Which share of Ge replaced by Si puts the volume per atom of Ge3Sn (P3m1) at 25.08 Å³, allowing 0.09 Å³ either way? Runs with GFN1-xTB in tblite 0.8.0 provide the answer. The calculations could be run only at 0, 16.7, 66.7, 83.3 and 100 %.

The first run, at 16.7 %, gives 25.88 Å³.

The value is too high. One run cannot tell us the direction, so we try 83.3 % next. The result is 24.73 Å³.

Drawing a straight line through the last two results points to about 63 %. The closest setting we can use is 66.7 %. It gives 25.13 Å³.

The value falls within the tolerance. With three runs, the search is complete.